For SiO2 (rutile), the biaxial strain in the (001) plane that gives an effective hole mass of 1.21 mₑ, within 0.01 mₑ, is sought with PBE+D3(BJ) calculations in the unnamed plane-wave code. All crystal structures had first been relaxed with PBE. Only the settings -2, -1, 0, +1 and +2 % are available for runs.

At +1 %, the result is 1.33 mₑ.

The value exceeds the target, and the right direction is not yet clear. At +2 %, the result is 1.38 mₑ.

The last two runs, joined by a straight line, point to about −1.4 %. −1 % is the closest available and gives 1.24 mₑ.

On a straight line through the last two points, the target lies at about −1.6 %. A run at the nearest setting, −2 %, gives 1.20 mₑ.

That is close enough to 1.21 mₑ, within tolerance, so no further run is made.